This study addressed the share of Zn replaced by Hg required for a lattice parameter c of 6.843 Å in Zn2TeS (P3m1), within 0.020 Å. The lattice parameter c was calculated with PBEsol using SIESTA. Only the settings 0, 25, 50, 75 and 100 % were available for the calculations.

The first run, at 75 %, gave 7.037 Å. The result exceeded the target. Since one run could not indicate the direction, a further run followed at 50 %, which gave 6.876 Å.

The last step went in the right direction but not far enough, so the next run was made further on, at 0 %. It gave 6.699 Å. The results at 0 % and 50 % bracketed the target. A run at 25 %, within this interval, gave 6.797 Å. The results for 25 % and 50 %, adjacent among the available settings, enclosed the target of 6.843 Å, but both missed the tolerance. With 6.876 Å, 50 % was the closer of the two. A linear estimate between them located the target near 40 %.